My aim was to find a crystal among 11 crystals of space group F-43m with a longitudinal speed of sound of 8.864 km/s, allowing a deviation of 0.100 km/s. Each candidate was calculated separately with MACE-MPA-0+D3(BJ) in MACE. For each candidate, the mean nearest-neighbour distance is known from earlier calculations, as shown in the following table.

```
candidate   mean nearest-neighbour distance (Å)
TiMnIrGe                                  2.594
Mg4TiSiO8                                 1.842
MgSc4ZnO8                                 2.053
ZnIn4CdO8                                 2.140
SiGeO4                                    1.632
Mg4SiGeO8                                 1.826
KNaNbBiO6                                 2.190
Mg4HfSiO8                                 1.879
BaSrZrTiO6                                2.172
BaTaSbO6                                  2.091
MgZnAl4O8                                 1.927
```

For crystals of space group F-43m, earlier results suggest that the longitudinal speed of sound is mostly lower when the mean nearest-neighbour distance is larger. I used this rule to pick candidates.

1. For BaSrZrTiO6, the first candidate, I got a longitudinal speed of sound of 7.183 km/s.
2. Because the result was too low, I looked for a smaller mean nearest-neighbour distance and chose Mg4HfSiO8 at 1.879 Å. I got 7.232 km/s.
3. To bring the result up, I went to SiGeO4, which has a smaller mean nearest-neighbour distance (1.632 Å). Its result was 8.825 km/s.

This crystal matches the target of 8.864 km/s within the tolerance, which ended my search.